The task is to find which of 11 crystals that contain silicon has an elastic constant C44 of 79.2 GPa, within 4.0 GPa. The elastic constant C44 is calculated for one candidate at a time, with PET-OMAD-S in UPET 0.3.1. For reference, the table lists the volume per atom of each candidate, taken from earlier calculations.

| candidate | structure | volume per atom (Å³) |
|---|---|---|
| TaAlSiC | R3m | 13.0 |
| ZrIrSi3 | I4mm | 15.8 |
| HfPtSi | half-Heusler | 18.4 |
| CaSi2 | P4_132 | 21.1 |
| Ta3SiC2 | P6_3/mmc | 12.6 |
| Co2IrSi3 | P4/mmm | 11.3 |
| Ir3Si2 | P-3m1 | 14.0 |
| La2Sc2Si3 | P-6m2 | 28.0 |
| Ca2Mg3Si | R-3m | 24.3 |
| Si5Ge | I-4m2 | 20.4 |
| ZnSiAs2 | I-42d | 21.4 |

Earlier results for crystals that contain silicon show that those with a larger volume per atom mostly have a lower elastic constant C44, and we use this to guide the choice of the next candidate.

1. La2Sc2Si3 is calculated first, and its elastic constant C44 is 0.7 GPa.
2. As this falls short, the next choice is Si5Ge, whose volume per atom of 20.4 Å³ is smaller, and its result is 60.6 GPa.
3. Taking the last two results as points on a straight line places the target at a volume per atom near 18.0 Å³. With 18.4 Å³, HfPtSi is the nearest remaining candidate. It gives 70.1 GPa.
4. A straight line through the last two results puts the target at a volume per atom of about 16.5 Å³. Of the candidates left, ZrIrSi3 comes nearest with 15.8 Å³, and it gives 38.2 GPa.
5. The result for ZrIrSi3 moved away from the target, against the rule of thumb, so the volume per atom is not all that counts. The search continues nonetheless. Since the result is below the target, we turn to a crystal with a smaller volume per atom, namely Co2IrSi3 (11.3 Å³). It gives 78.6 GPa.

This crystal satisfies the target of 79.2 GPa, which ends the search.